Below, 15 crystals that contain cadmium are examined one at a time until one has a maximum zone-centre phonon frequency without LO shift within 7.00 cm⁻¹ of 187.71 cm⁻¹. Each maximum zone-centre phonon frequency without LO shift is calculated with r2SCAN in the unnamed plane-wave code. The table below gives the mean atomic mass of every candidate, which is known beforehand.

```
candidate      structure  mean atomic mass (u)
La2TlCdAg4        P4/mmm                 128.3
Cd2Pt       antifluorite                 140.0
MgCdPb2Sb4           I-4                 129.8
MgCdHg3Se5          Imm2                 113.3
Ba2CdSe2F2         P-4m2                  83.3
In2Cd       antifluorite                 114.0
ZnCdHgTe3           Imm2                 126.9
TlCd2AgSe4         I-42m                 106.6
CdSe           NiAs type                  95.7
Cd2TeSe            I-42d                 107.8
Zn3CdSe4           P-4m2                  78.1
ZnCdSi2As4           I-4                  66.7
Zn5CdTe6            P31m                 100.4
MgCd5Se6            P3m1                  88.3
MgZnCdTe3           P3m1                  97.5
```

Among crystals that contain cadmium, a higher mean atomic mass has mostly gone with a lower maximum zone-centre phonon frequency without LO shift in earlier results. We use this to pick the next candidate.

For the first candidate, ZnCdSi2As4, the maximum zone-centre phonon frequency without LO shift comes out as 393.61 cm⁻¹. The value is too high, which points to a higher mean atomic mass. The next choice, ZnCdHgTe3 at 126.9 u, yields 171.16 cm⁻¹. Since the value falls short of the target, In2Cd was taken next because of its lower mean atomic mass of 114.0 u. The result is 117.35 cm⁻¹. This did not go as the rule of thumb suggested: In2Cd is further from the target. The mean atomic mass is only part of the picture, so we continue. Since the value falls short of the target, MgZnCdTe3 was taken next because of its lower mean atomic mass of 97.5 u. The result is 267.51 cm⁻¹. From a linear estimate based on the last two results, the target should lie at a mean atomic mass of roughly 106.3 u. We take TlCd2AgSe4, whose mean atomic mass of 106.6 u is nearest, and get 186.14 cm⁻¹. This is the crystal we were looking for, and the search ends here.